Using HSE06+D3(BJ)-ATM in the unnamed plane-wave code, we calculate the band gap of 10 crystals that contain bismuth one by one until a value of 1.8 eV, within 0.2 eV, is found. The crystal structures used here had been relaxed beforehand with PBEsol.

The table below gives the mean atomic mass of each candidate, which is known beforehand.

```
candidate            mean atomic mass (u)
Ga2In2Bi2SbAs (R3m)                   123
CsRbBi2F8 (P2/m)                       66
LiBiO2 (R-3m)                          62
LiBiSe3 (R-3c)                         91
LiBiS3 (R-3c)                          62
LiBiO3 (R-3c)                          53
GaInBiSb (R3m)                        129
Ba2TaBiO6 (R-3)                        76
PtBi2 (Pa-3)                          204
RbNaBi2F8 (P2/m)                       57
```

Earlier results for crystals that contain bismuth show that those with a higher mean atomic mass mostly have a smaller band gap. We use this to guide the choice among the candidates.

We begin with LiBiSe3, whose band gap comes out at 0.0 eV. Since the value is too low, we choose LiBiO3, which has a lower mean atomic mass of 53 u. The calculation yields 1.7 eV. With this value inside the tolerance, the search is complete after two runs, and this crystal is the one sought.